Finding the biaxial strain in the (001) plane that gave LuH2 (fluorite) a set minimum optical phonon frequency

The question was at which biaxial strain in the (001) plane the minimum optical phonon frequency of LuH2 (fluorite) came to 1000.93 cm⁻¹, within 4.00 cm⁻¹. This was answered by PET-MAD-S 1.6 calculations in UPET 0.3.1. Runs were possible only at 0, +0.75, +1.5 and +2.25 %.

First run at 0 %: 1085.76 cm⁻¹. The first run had used a setting at one end of the range, and its result was too high. Only settings on one side were left, so +1.5 % came next. It gave 1027.57 cm⁻¹.

A linear estimate placed the target at about +2.19 %. The run was made at +2.25 % instead, as the nearest possible setting, and gave 1002.93 cm⁻¹. That met the target within the tolerance. The search was closed after three runs.

The runs were as follows, in the order they were done.

| strain (%) | min. optical phonon at Γ (cm⁻¹) |
|---|---|
| 0 | 1085.76 |
| 1.5 | 1027.57 |
| 2.25 | 1002.93 |